You vary the biaxial strain in the (001) plane for Ag2HgI4 (I-4) until its mean nearest-neighbour distance comes to 2.798 Å within 0.001 Å. The calculations run in VASP with PBEsol. Only the settings -1.2, 0, +1.2 and +2.4 % are available for runs.

Run one uses 0 % and returns 2.795 Å.

The current value is too low. From physics we know that stretching a crystal usually moves its atoms apart, so +1.2 % is the sensible next choice. It yields 2.798 Å.

The value is within the tolerance, and the search ends after two runs.